**Screening films with (11-20) faces for a target electron affinity**

Objective: one of 9 films with (11-20) faces with an electron affinity of 2.14 eV, to within 0.06 eV. Method: r2SCAN in VASP 6.6.1, one candidate per run. Crystal structures were relaxed beforehand with PBE. The band gap of the candidates, known from previous calculations, is listed below.

| candidate | crystal structure | film | band gap (eV) |
|---|---|---|---|
| Ga2AsN(11-20) | P3m1 | 7.3 Å | 0.759 |
| ZnCdSeS(11-20) | P3m1 | 6.1 Å | 2.425 |
| AlGaSbAs(11-20) | P3m1 | 8.4 Å | 1.276 |
| Pb2TeS(11-20) | R-3m | 8.9 Å | 1.494 |
| ScInN2(11-20) | R-3m | 9.9 Å | 0.636 |
| Si2GeSn(11-20) | P3m1 | 4.1 Å, H-capped | 3.028 |
| Al4C3(11-20) | R-3m | 6.7 Å | 1.715 |
| LiMgH3(11-20) | R3c | 7.4 Å | 3.474 |
| Al4InSb5(11-20) | R3m | 8.9 Å | 1.026 |

Earlier results for films with (11-20) faces show that a larger band gap mostly accompanies a smaller electron affinity. This trend guides the choice of candidates.

For ScInN2(11-20), the first candidate, the calculated electron affinity is 3.76 eV. This is above the target, so the next candidate has a larger band gap: Si2GeSn(11-20), with a band gap of 3.028 eV. It gives 2.61 eV. Since the result is too high, the next candidate has a larger band gap. LiMgH3(11-20), with 3.474 eV, gives 2.17 eV. The target of 2.14 eV is met by LiMgH3(11-20), with 2.17 eV, after three runs in total.